### Searching crystals that contain copper for a given minimum direct gap

Using HSE06 in VASP 6.6.1, I calculate the minimum direct gap of one candidate at a time until one of 13 crystals that contain copper reaches 2.9 eV, within 0.1 eV. For the structures themselves I relied on a prior relaxation with r2SCAN.

As a guide, here is the known mean atomic mass of each candidate.

| candidate | structure | mean atomic mass (u) |
|---|---|---|
| GaCuO2 | P6_3/mmc | 41.32 |
| Ga4Cu2AsPSe4 | C222 | 68.98 |
| ScGaCu2O4 | Imm2 | 38.22 |
| Tl3Cu5O4 | C2 | 82.91 |
| NbCuO3 | C2/m | 40.89 |
| CuBC4N4 | P-43m | 17.84 |
| CaCu2GeSe4 | I-42m | 69.46 |
| Cu2HgSnS4 | I-42m | 71.83 |
| NaCuI2 | R-3m | 85.08 |
| In2CuAsS2 | I-4m2 | 72.04 |
| Cu2HgSiS4 | I-42m | 60.50 |
| ZrCuAgHgS4 | I-4 | 73.93 |
| CdCu2GeTe4 | I-4 | 102.82 |

For crystals that contain copper, earlier results suggest that the minimum direct gap is mostly smaller where the mean atomic mass is higher. I let this guide the search.

For In2CuAsS2, the first crystal I calculate, the result is 0.7 eV. To bring the value up, I go to a crystal with a lower mean atomic mass: ScGaCu2O4 (38.22 u). It gives 3.0 eV. This crystal meets the requirement, so no further candidates need to be checked.